Finding the pressure that gives NaLiI6O16 (P-4) the band gap we want

I searched for the pressure at which the band gap of NaLiI6O16 (P-4) is 2.82 eV, give or take 0.02 eV, using PBE in VASP 6.6.1. Only 0, 2.5, 5 and 10 GPa are available as settings for these runs.

The run at 0 GPa came first, with 3.07 eV.

After the first result came back too high at an end of the range, the search could only go one way. 2.5 GPa was next in line and returned 2.91 eV.

A linear estimate from the last two runs gives about 3.9 GPa. Running at 5 GPa, the nearest setting available, gave 2.81 eV.

That was close enough, so the search ended after three runs.

The table that follows lists the same runs again, in the order in which they were made.

| pressure (GPa) | band gap (eV) |
|---|---|
| 0 | 3.07 |
| 2.5 | 2.91 |
| 5 | 2.81 |